I want the minimum direct gap of GaAlN2 (P4/mmm) to come to 1.6 eV, within 0.1 eV, and I search for the biaxial strain in the (001) plane that achieves this with PBEsol+D3 calculations in SIESTA 5.4.2. I can only run the calculations at -2.4, -1.2, 0, +1.2 and +2.4 %, so the answer must be picked from these settings.

I begin with −2.4 %, which yields 2.5 eV. Because the first setting was already the last one available in its direction, a value that is too high leaves me with one side to search. I pick 0 % and obtain 2.2 eV. The direction is right but the step was not large enough. I continue to +1.2 % and obtain 1.9 eV. The linear estimate from the last two runs is about +2.4 %. I use +2.4 %, the nearest available setting, which gives 1.6 eV. That is within the tolerance, which ends the search.